We look for the pressure that brings the lattice parameter a of MgO (rock salt) to 4.1724 Å. A deviation of 0.0030 Å is allowed. The method is rigid-ion Morse, in LAMMPS 22 Jul 2025. We can run the calculation at 0, 3, 6 and 9 GPa only.

Start at 0 GPa. The result is 4.2402 Å. At this point the value is too high. The next setting follows from a known fact: pressure usually shortens the lattice parameters. So we take 6 GPa. This gives 4.1941 Å.

A linear estimate from the last two runs gives about 8.8 GPa. The closest setting we can use is 9 GPa. The result is 4.1736 Å. That is close enough. The search took three runs.